The aim is to find the strain along [11-20] under uniaxial stress at which the maximum zone-centre phonon frequency without LO shift of GeSiC2 (P-6m2) equals 939 cm⁻¹, within a tolerance of 1 cm⁻¹. The calculations use r2SCAN+D3(BJ) in VASP. The set of settings at which calculations were possible is limited to -1, -0.5, 0, +0.5 and +1 %.

At +0.5 %, the initial run yields 934 cm⁻¹. The value lies below the target. To establish the direction in which to proceed, a second run is made at -0.5 %, with the result 946 cm⁻¹.

A straight line through the preceding two runs meets the target at approximately +0.08 %. Since 0 % is the nearest setting available, the calculation is made there, giving 939 cm⁻¹. The result is therefore within the tolerance, and the search concludes.